Among 9 crystals that contain lutetium, we look for one with a maximum zone-centre phonon frequency without LO shift of 214 cm⁻¹, within 30 cm⁻¹. The maximum zone-centre phonon frequency without LO shift is calculated for one candidate at a time with MACE-MPA-0 in MACE 0.3.16.

The starting point is the volume per atom of each candidate, which earlier calculations have already supplied:

```
candidate   structure  volume per atom (Å³)
LuPdGe         P6_3mc                19.162
LuYSi2O7           C2                13.062
Lu2YAlO6          R32                13.619
NaLu2AgO4       I-4m2                13.472
LuScSi2O7          C2                12.262
Lu2Si3N4O3    P-42_1m                11.585
LuAlSe3          C2/m                24.208
LuTlSeS           R3m                27.020
LuScO3          P-3m1                11.937
```

For crystals that contain lutetium, earlier results suggest a useful rule: where the volume per atom is larger, the maximum zone-centre phonon frequency without LO shift is mostly lower. This helps decide which candidate to try.

For LuScO3, tried first, the maximum zone-centre phonon frequency without LO shift is 583 cm⁻¹.

Too high, so we move to a larger volume per atom. The choice is LuPdGe, whose volume per atom is 19.162 Å³, and its result is 198 cm⁻¹.

The target of 214 cm⁻¹ has now been reached closely enough, and this crystal ends the search after two runs.